**Crystals of space group R3m: looking for a chosen minimum direct gap**

The question now is which of 12 crystals of space group R3m has a minimum direct gap of 2.496 eV, to within 0.100 eV. I calculate the minimum direct gap with PBEsol in Quantum ESPRESSO, one candidate at a time. The crystal structures had been relaxed beforehand with a different method, PBE.

What I have to start with is the mean atomic mass of each candidate, listed below.

| candidate | mean atomic mass (u) |
|---|---|
| SiC | 20 |
| Zn4HgS5 | 62 |
| Zn3Cd5SeS7 | 66 |
| Cd3PbSe4 | 108 |
| AlGa4As5 | 68 |
| Sn4SeS7 | 65 |
| LiNbO3 | 30 |
| Y3Sc3InN7 | 44 |
| Si9Ge5 | 44 |
| Zr2SiGeO8 | 34 |
| Zn5Pb2SeS6 | 72 |
| Mg5Se2S3 | 38 |

Earlier results for crystals of space group R3m show that those with a higher mean atomic mass mostly have a smaller minimum direct gap. I use this to guide my choice.

Starting with Zr2SiGeO8, I get 4.652 eV.

The result is too high. The next candidate should have a higher mean atomic mass, so I take Zn5Pb2SeS6, with 72 u, and obtain 1.038 eV.

Drawing a straight line through the two latest points, I expect the target at a mean atomic mass of about 57 u. I take Zn4HgS5, at 62 u, the nearest one left, and obtain 0.708 eV.

Contrary to what the rule of thumb suggests, Zn4HgS5 is further from the target than before. The mean atomic mass alone does not settle the matter, so I go on. Since the value lies below the target, I choose a crystal with a lower mean atomic mass. This is Mg5Se2S3 (38 u), which gives 2.533 eV.

This is near enough to 2.496 eV, and I take this crystal as the one sought.